The longitudinal speed of sound should be 5.4 km/s, within 0.1 km/s. Candidates: 8 crystals of three elements, calculated in turn with PBEsol in the unnamed plane-wave code.

The table lists the mean nearest-neighbour distance of each candidate, taken from earlier calculations.

```
candidate  structure  mean nearest-neighbour distance (Å)
HfTiC2        P4/nmm                               2.1583
Cd3Se2S         Immm                               2.7408
BaMo3Te3      P6_3/m                               2.8398
TaMo3N4        P-6m2                               2.1623
CsLuS2          R-3m                               2.8698
CsAg2I3         Cmcm                               2.9778
Al2CuRh3      P4/mmm                               2.5391
LaScP         I4/mmm                               2.8787
```

In earlier results for crystals of three elements, mean nearest-neighbour distance and longitudinal speed of sound mostly move in opposite directions: a larger mean nearest-neighbour distance goes with a lower longitudinal speed of sound. The next candidate is chosen on that basis.

The first candidate is HfTiC2. Its longitudinal speed of sound comes out as 7.3 km/s. Too high. Al2CuRh3, whose mean nearest-neighbour distance is 2.5391 Å, is larger in mean nearest-neighbour distance and gives 6.2 km/s. Drawing a straight line through the last two results gives about 2.8160 Å for the mean nearest-neighbour distance. Of those left, BaMo3Te3 (2.8398 Å) is nearest: 3.6 km/s. To bring the value up, Cd3Se2S is chosen for its smaller mean nearest-neighbour distance (2.7408 Å). Result: 4.2 km/s. After four runs, no crystal was found. The search rule and the results point to a mean nearest-neighbour distance from 2.5391 Å to 2.7408 Å. No remaining candidate lies in that window. Closest so far: Al2CuRh3, with 6.2 km/s.